For In2Se3 (P6_1), which biaxial strain in the (0001) plane gives a mean nearest-neighbour distance of 2.5768 Å, within 0.0006 Å? Each run is a PET-MAD-S 1.6+D3(BJ) calculation in UPET. The set of possible settings is fixed. It consists of -1, -0.5, 0, +0.5 and +1 %.

At 0 %, the first run gives 2.5801 Å.

Because stretching a crystal usually moves its atoms apart and the current value is too high, the next setting to try is −0.5 %. This yields 2.5769 Å. The target was 2.5768 Å. This result is within the tolerance, so the search ends.